# Which of the crystals that contain copper has the wanted density

Problem: which of the 13 crystals that contain copper has a density of 9.5 g/cm³, to within 0.2 g/cm³? The density is calculated with PET-OMat-S in UPET 0.3.1, one candidate at a time. Known values of mean atomic mass for the candidates:

```
candidate     structure  mean atomic mass (u)
CoNi2Cu            P4mm                 59.97
LaCuNCl             R3m                 62.98
NiCuAgSn           Pmmm                 87.20
Ta2CuO6        P4_2/mnm                 57.94
FeCoNiCu         Pmn2_1                 59.25
Ni2Cu            I4/mmm                 60.31
LuInCu2         Heusler                104.22
Cu5TeSe2S2          R3m                 66.74
AlCoCu             P3m1                 49.82
CoCu2Sn            P4mm                 76.18
Fe3Cu4Pd3Pt2       P2/m                 94.26
Fe5Cu4Pt         P4/mmm                 72.85
FeCuAuPt           Pmm2                127.86
```

For crystals that contain copper, earlier results show the density is mostly higher where the mean atomic mass is higher. That points the way.

1. We begin with LaCuNCl, which gives 4.5 g/cm³.
2. The result is too low, so a crystal with a higher mean atomic mass comes next: Fe3Cu4Pd3Pt2, with a mean atomic mass of 94.26 u. It gives 11.5 g/cm³.
3. A straight line through the last two results puts the target at a mean atomic mass of about 85.32 u. Of those left, NiCuAgSn is nearest (87.20 u) and gives 9.4 g/cm³.

That is close enough to the target, so this crystal is the answer.